Search for the isotropic strain that gives CsSnI3 (cubic perovskite) a target pressure

At which isotropic strain does CsSnI3 (cubic perovskite) have a pressure of -0.17 GPa? A deviation of up to 0.04 GPa is accepted. The search uses PBE calculations run in the unnamed code. No runs can be made at settings other than +0.6, +1.2, +1.8, +2.4 and +3 %.

The search starts at +2.4 %. The result is -0.85 GPa.

The current value is too low. It is known that compressing the lattice raises the pressure. The next setting is chosen on that basis. The run uses +1.8 %. It gives -0.65 GPa.

A straight line through the last two runs reaches the target at about +0.36 %. The nearest available setting is +0.6 %. It gives -0.17 GPa.

The condition is fulfilled. No further runs are needed.